The question addressed here is at which biaxial strain in the (10-10) plane the density of GaP (R-3m) reaches 4.165 g/cm³, within 0.007 g/cm³. It is answered by LDA calculations in GPAW 26.7.0. Runs can be performed at -2.4, -1.6, -0.8 and 0 % and at no other settings.

A first calculation at -1.6 % gives 4.257 g/cm³.

The current value is too high. It is known that stretching a crystal usually lowers its density. The search therefore moves to -0.8 %, which yields 4.210 g/cm³.

From a linear estimate based on the last two runs, the target lies at about -0.03 %. The next run is therefore made at 0 %, the nearest available setting, and gives 4.163 g/cm³.

The result is within the tolerance, so the search is complete after three runs.